For Cu3AsS4 (Pmn2_1), we vary the biaxial strain in the (001) plane and calculate the volume per atom with PET-OMat-S in UPET until it meets 18.72 Å³, within 0.02 Å³. We can run calculations only at 0, +0.5, +1 and +1.5 %.

A first run at 0 % returns 18.60 Å³. The current result is too low, and stretching a crystal usually gives it more volume. The next run therefore uses +1 % and yields 18.86 Å³. A linear estimate from the last two runs puts the target near +0.46 %. We run at +0.5 %, the closest available setting, and obtain 18.73 Å³. With the result inside the tolerance around the target of 18.72 Å³, the search finishes after three runs.